Calculations with PBE, run in VASP 6.6.1, are used to locate the biaxial strain in the (010) plane at which the in-plane stress of SrTiO3 (Amm2) comes to 3.10 GPa, with a tolerance of 0.60 GPa. Calculations are available at -2, -1, +1 and +2 % and at no other settings.

A first calculation is made at +2 % and returns 5.37 GPa.

It is known that more stretching needs more tensile stress. Given a value that is too high, the search turns to -1 %, where the result is -3.36 GPa.

A linear estimate from the last two results puts the target near +1.2 %. The closest setting that can be used is +1 %, where the result is 2.94 GPa.

The target of 3.10 GPa is thereby met within the tolerance, after three runs in all.